### Search among crystals of space group Imm2 for a specified longitudinal speed of sound

Among 11 crystals of space group Imm2, a crystal with a longitudinal speed of sound of 6.6 km/s ± 0.2 km/s is sought. Candidates are calculated one after another using the unnamed code at the PBEsol level.

The table below lists the volume per atom of the candidates, as determined in earlier calculations.

| candidate | volume per atom (Å³) |
|---|---|
| TiZn2Ni2SiO8 | 9.9 |
| AlIn2Sb3 | 32.6 |
| HfAu7Pt | 17.1 |
| GeSn2Pb2 | 34.9 |
| HfTaNbC3 | 11.3 |
| Hg3TeSeS | 29.4 |
| ZrTiVN3 | 9.9 |
| ZrHf2CN2 | 11.8 |
| Ga2InN3 | 12.6 |
| ZnCdHgS3 | 22.9 |
| Al2Ga2InN5 | 11.7 |

Earlier results for crystals of space group Imm2 show that those with a larger volume per atom mostly have a lower longitudinal speed of sound. This is used to guide the choice of candidates. A first calculation for AlIn2Sb3 gave a longitudinal speed of sound of 3.8 km/s. To bring the value up, the next pick had a smaller volume per atom. It was HfAu7Pt, whose volume per atom was 17.1 Å³, and the result was 3.3 km/s. The result for HfAu7Pt moved away from the target, contrary to the rule of thumb, so the volume per atom is evidently not the only factor. The search continues. As the last result is too low, TiZn2Ni2SiO8, with a smaller volume per atom (9.9 Å³), was calculated next and gave 7.3 km/s. A linear estimate from the last two points places the target near a volume per atom of 11.2 Å³. The closest remaining candidate is HfTaNbC3, at 11.3 Å³, which yielded 7.1 km/s. To bring the value down, the search moved to a larger volume per atom: Ga2InN3, with 12.6 Å³, gave 6.6 km/s. This crystal reproduces 6.6 km/s within the tolerance and is therefore the one that was looked for.